For NaLiC2 (C2/c), we search for the biaxial strain in the (001) plane that brings the in-plane stress to 0.960 GPa, within 0.100 GPa. Each run uses MACE-MPA-0 in MACE. Only the settings -1.5, -0.75, +0.75 and +1.5 % are available for a run, and the search stays within them.

At -0.75 %, the first calculation yields -0.679 GPa. At this point the value is too low. The next run uses +0.75 %, because more stretching needs more tensile stress, and it gives 0.670 GPa. The value moves toward the target without reaching it. A run further on, at +1.5 %, returns 1.321 GPa. The search ends without a setting that fits. The results for the neighbours +0.75 % and +1.5 % enclose the target of 0.960 GPa, but each misses it by more than the tolerance. The best available choice is +0.75 %, which gives 0.670 GPa, while a straight line between the two points reaches 0.960 GPa at about +1.08 %.